Using revPBE in SIESTA, we search for the biaxial strain in the (11-20) plane that gives NaLiTaNbO6 (R3) a density of 5.521 g/cm³, within 0.020 g/cm³. At settings other than -3, -1.5, 0, +1.5 and +3 %, no runs could be done.

Starting at −3 % gives a value of 5.758 g/cm³.

Up to this point the value was too high. It is known that stretching a crystal usually lowers its density, so the search moved to 0 % and obtained 5.518 g/cm³.

This meets the target within the tolerance, which ended the search.